Finding the number of layers that gives GeSnS2 (Pmc2_1) a target minimum direct gap

The target here is a minimum direct gap of 1.35 eV for GeSnS2 (Pmc2_1), accepted within 0.05 eV. Runs at different values of the number of layers are calculated with HSE06@PBE in GPAW until one meets it. The calculations start from structures that were relaxed earlier with rev-vdW-DF2. The set of settings for which runs can be carried out is fixed to 1, 2, 3 and 4 layers.

Starting at 1 layer, the calculation returns 2.31 eV. Because the first run was made at an extreme setting and came out too high, every remaining choice lies on one side of it. The workflow therefore moves to 2 layers, and this run returns 2.01 eV. The change was in the right direction but too small. Moving further, to 4 layers, gives 1.38 eV. This result is within the tolerance, so the search ends here.